# Tuning the band gap of Ga6InAs7 (R3m) by pressure

The band gap of Ga6InAs7 (R3m) is to be brought to 0.56 eV, within 0.03 eV, by choosing the pressure. The calculations use VASP with PBEsol. Calculations can be done at 0, 2, 4, 6 and 8 GPa and at no other setting.

At 4 GPa, the first run gives 0.30 eV.

This is too low, and one run does not show which way to go, so a second run is made at 8 GPa. It gives 0.55 eV.

This agrees with 0.56 eV to within the tolerance, and the search is complete.